The question is which of 10 crystals of space group Pnma reaches a maximum zone-centre phonon frequency without LO shift of 424 cm⁻¹, with a tolerance of 20 cm⁻¹. SevenNet-l3i5 calculations in SevenNet test one candidate at a time.

From earlier calculations, the mean nearest-neighbour distance of every candidate is already known.

| candidate | mean nearest-neighbour distance (Å) |
|---|---|
| MgCuP | 2.472 |
| HfTaSi | 2.654 |
| WSbO5 | 1.936 |
| HfSeO5 | 1.733 |
| YCrO3 | 2.066 |
| LaCrO3 | 2.099 |
| RuSi | 2.438 |
| TiSi | 2.484 |
| PtSi | 2.465 |
| LuCrO3 | 2.046 |

For crystals of space group Pnma, earlier results show that the maximum zone-centre phonon frequency without LO shift is mostly lower when the mean nearest-neighbour distance is larger, so the next candidate is chosen with that in mind. The search starts with PtSi, which gives 362 cm⁻¹. The value falls short, so the next candidate has a smaller mean nearest-neighbour distance: RuSi (2.438 Å), giving 407 cm⁻¹. This crystal is the one that was looked for, so the search ends here.